**Locating the strain along [001] under uniaxial stress at which NaBr (rock salt) attains a required maximum zone-centre phonon frequency without LO shift**

This section describes a search for the strain along [001] under uniaxial stress at which the calculated maximum zone-centre phonon frequency without LO shift of NaBr (rock salt) equals 127.49 cm⁻¹ within 0.40 cm⁻¹. All runs used SevenNet-0 as implemented in SevenNet 0.13.0. Runs are available at 0, +1, +2 and +3 % and at no other settings.

The initial setting of +1 % results in 122.16 cm⁻¹.

This is too low, and since a single run does not indicate which direction to take, a second run was performed at +3 %. It gives 127.50 cm⁻¹. As this falls within the tolerance, the search stops, having taken two runs in total.